Lattice parameter b of Si5Ge2Sn2C (Imm2) and the pressure required for a given value

Which pressure gives Si5Ge2Sn2C (Imm2) a lattice parameter b of 3.85 Å, to a tolerance of 0.01 Å? Runs with PET-MAD-S 1.6 in UPET settle the question. The available runs are limited to the settings 0, 1.5, 3 and 6 GPa.

The search begins at 0 GPa, which gives 3.89 Å. The last value was too high, and pressure usually shortens the lattice parameters. Accordingly, 1.5 GPa is tried next and yields 3.87 Å. From the last two runs, a linear estimate puts the target at about 3.0 GPa. At 3 GPa, the nearest setting to this, the result is 3.85 Å. The result meets the target within the tolerance, and the search stops here, after three runs.